Task: find the biaxial strain in the (0001) plane at which the mean nearest-neighbour distance of CaV2As2 (P-3m1) reaches 2.559 Å, within 0.001 Å. Calculations use SevenNet-0 in SevenNet 0.13.0. The calculations cover -0.75, 0, +0.75 and +1.5 %. No other settings are available.

First run, at 0 %: 2.553 Å.

The result falls short. A second setting is needed to see the slope. At −0.75 % we get 2.559 Å.

The result is close enough to 2.559 Å. The search ends here, after two runs.